## Finding the pressure for a target mean nearest-neighbour distance in GaIn3Se3S (P3m1)

We look for the pressure at which GaIn3Se3S (P3m1) has a mean nearest-neighbour distance of 2.604 Å. A deviation of up to 0.002 Å is accepted. The calculations use rVV10 in VASP. The only settings that can be computed are 0, 1, 2 and 4 GPa.

We begin with a run at 0 GPa. This gives 2.626 Å. At this point the value is too high. The relevant fact is that pressure usually brings the atoms closer together. This points to 2 GPa as the next setting. The run gives 2.600 Å. The target lies between the results at 0 GPa and 2 GPa. The next run is therefore at 1 GPa, which lies between them. It gives 2.612 Å. The settings 1 GPa and 2 GPa are neighbours. The target of 2.604 Å lies between their results. Neither result is within the tolerance. The closer one comes from 2 GPa, with 2.600 Å. A straight line between the two results reaches the target at about 1.7 GPa.